Goal: the pressure that brings the minimum direct gap of SrZrAl2O6 (R32) to 3.71 eV, within 0.01 eV. Each run is a calculation with PBE in CP2K 2026.2. Before these calculations, all structures were relaxed with PBEsol. Runs are possible only at the following settings: 0, 4, 8, 12 and 16 GPa.

The first run, at 0 GPa, gives 3.66 eV. The starting point was the extreme setting, and the value it produced was too low. Because no setting lies further out, the remaining candidates are all on one side. Running 4 GPa gives 3.68 eV. Closer, but not there yet. I continue to 12 GPa and get 3.74 eV. The straight line through the two latest points crosses the target at roughly 8.0 GPa. At 8 GPa, the nearest setting, the value is 3.71 eV. The target is reached at 8 GPa, where the value is 3.71 eV. In total, four runs were made.